The band gap of Al2GaIn9Te3Se9 (P31m) should reach 1.126 eV, within 0.030 eV. The biaxial strain in the (0001) plane needed for this is found by r2SCAN+D3(BJ)-ATM calculations in the unnamed code. The crystal structures were relaxed beforehand with PBE+D3(BJ). Calculations are available only at -1, 0, +1 and +2 %.

The first run, at 0 %, gives 0.935 eV. Too low, and the direction is not yet known. A probe at −1 % gives 1.115 eV. With the target of 1.126 eV met within tolerance, no further run is needed. The search took two runs.